The target is an electron affinity of 4.652 eV for BiIO (single layer), within 0.020 eV. We calculate with HSE06@PBE in GPAW to locate the biaxial strain in its plane that gives it. Before these calculations, we relax the crystal structures with r2SCAN. Runs are available at 0, +0.75, +1.5 and +2.25 % and at no other setting.

We start at 0 % and obtain 4.541 eV. Because the first run sits at an extreme setting and falls short of the target, every remaining candidate lies on one side of it. The next run uses +0.75 % and yields 4.662 eV. That meets the target of 4.652 eV within the tolerance, and the search stops after two runs.